Among 11 crystals of 5 elements, a crystal with an effective electron mass of 0.475 mₑ is sought, with a tolerance of 0.070 mₑ. Each candidate is calculated in turn, using r2SCAN in VASP 6.6.1.

The minimum direct gap of each candidate is known from earlier calculations. The following table lists these values.

| candidate | structure | minimum direct gap (eV) |
|---|---|---|
| Na2SnBiAsS6 | P3 | 1.68 |
| NaGaHg2Se3S | Cm | 0.73 |
| Zn2CdHg3Se3S3 | P31m | 0.53 |
| YTaNbInO8 | P2 | 4.03 |
| BaAlBO3F2 | P-62c | 7.36 |
| LaScTaNbO8 | P2 | 4.15 |
| LuTaSiGeO8 | I-4m2 | 4.01 |
| Mg2ZnHgTe3S | Pmm2 | 1.10 |
| ZnBe5Cd3Hg3S12 | P31m | 1.20 |
| BaSrHfSnO6 | P4/mmm | 2.93 |
| AlGaCu2Te2Se2 | C2 | 0.86 |

The choice of candidates rests on earlier results for crystals of 5 elements. In these, the effective electron mass is mostly larger where the minimum direct gap is larger.

The search starts with NaGaHg2Se3S, which gives 0.099 mₑ. A result that is too low calls for a larger minimum direct gap. The candidate Na2SnBiAsS6 has 1.68 eV. It yields 0.454 mₑ. The target was 0.475 mₑ, and this result lies within the tolerance. This crystal is therefore the one that was sought.